## Which of the single layers has the wanted electron affinity?

Here the question is which of 11 single layers reaches an electron affinity of 5.2 eV, within 0.1 eV. The candidates are calculated with r2SCAN in VASP, one at a time. The table below lists the band gap of each candidate, taken from earlier calculations.

| candidate | band gap (eV) |
|---|---|
| CrClO | 1.52 |
| Al2GaIn3Te2Se4 | 1.92 |
| InSiS3 | 2.36 |
| Pt2SnTe2Se2S2 | 1.50 |
| Zr3PtSeS7 | 0.99 |
| ZrSn3Se8 | 0.56 |
| HfTe2I2 | 1.39 |
| CuBrCl | 0.58 |
| AlBN2 | 3.90 |
| Hf4Te7S | 0.21 |
| Zr3Se2S4 | 1.30 |

Since earlier results for single layers show that a larger band gap mostly goes with a smaller electron affinity, we can use the band gap to guide the choice. For the first candidate, InSiS3, the electron affinity is 4.2 eV. As the value falls short of the target, a crystal with a smaller band gap is chosen next. This is CrClO, at 1.52 eV, and the result is 5.0 eV. A linear estimate from the two most recent results suggests a band gap of roughly 1.31 eV. The closest candidate left is Zr3Se2S4, at 1.30 eV, which yields 5.2 eV. With this result the search ends: this crystal is the one that was looked for.